Using VASP with r2SCAN, we locate the biaxial strain in the (010) plane at which TiTaNbN3 (Imm2) reaches a volume per atom of 10.729 Å³ to within 0.030 Å³. The available settings are limited to 0, +1.2, +2.4 and +3.6 %.

At +1.2 %, the first calculation yields 10.536 Å³.

So far the result is too low. From physics, stretching a crystal usually gives it more volume. This points to +3.6 %, and the run gives 10.929 Å³.

A straight line through the last two runs reaches the target at about +2.4 %. The nearest available setting is +2.4 %, which gives 10.731 Å³.

This lies within the tolerance of the target, and the search ends here.

The following table collects every run from this section, in the order of execution.

| strain (%) | volume per atom (Å³) |
|---|---|
| 1.2 | 10.536 |
| 3.6 | 10.929 |
| 2.4 | 10.731 |